Screening sheets that contain molybdenum for a target energy above the bulk

The goal is an energy above the bulk of 0.58 J/m², to within 0.01 J/m², among 9 sheets that contain molybdenum. Candidates are calculated one after another with PET-OMat-S+D3(BJ) in UPET 0.3.1.

Previous calculations provide the layer spacing for each candidate, shown in the table.

```
candidate,form,layer spacing (Å)
MoTeSe,5 layers,6.652
Mo3TeSeS4,3 layers,6.378
W3MoSe2S6,2 layers,6.220
Mo2TeS3,2 layers,6.430
W2MoSeS5,2 layers,6.197
Mo3SeS5,2 layers,6.155
MoS2,2 layers,6.106
WMoSe3S,3 layers,6.357
Mo2TeSeS2,2 layers,6.341
```

Among sheets that contain molybdenum, a larger layer spacing has mostly gone with a higher energy above the bulk in earlier results, and the search uses this.

Starting with W2MoSeS5, the energy above the bulk comes out at 0.53 J/m². The result is below the target. We move to a larger layer spacing and take Mo2TeS3 (6.430 Å), which gives 0.55 J/m². Too low, so next comes a crystal with a larger layer spacing: MoTeSe, at 6.652 Å. It gives 0.58 J/m². This crystal is the one sought, and the search ends here.